The question: which of 10 crystals that contain germanium has a band gap of 3.20 eV, within 0.20 eV? The band gap is calculated with HSE06 in VASP, for one candidate at a time. The geometries come from an earlier relaxation with PBE.

The mean atomic mass is already known for every candidate. It is listed below.

```
candidate  structure  mean atomic mass (u)
Si5GeSn2         R3m                    56
Ge7SnPb4          Cm                   121
Si2GeCO8          P3                    22
Si3Ge         P2_1/m                    39
Zr2HfGeS8      P-4m2                    58
TiGeO4       P-42_1m                    31
Ge3Sn2Te5       C2/m                   109
ZrHf2GeO8      P-4m2                    54
Ni3GeS4O       P-6m2                    44
ScInGe2O7         C2                    38
```

For crystals that contain germanium, earlier results link mean atomic mass and band gap. Where the mean atomic mass is higher, the band gap is mostly smaller. That steers the search.

Ni3GeS4O comes first. Its band gap is 0.00 eV. The result is below the target. We move to Si2GeCO8, with a lower mean atomic mass of 22 u. Its result is 6.05 eV. The last two results, joined by a straight line, point to a mean atomic mass of roughly 32 u. Next: TiGeO4 (31 u), result 3.13 eV. That is the crystal we wanted. It took three runs.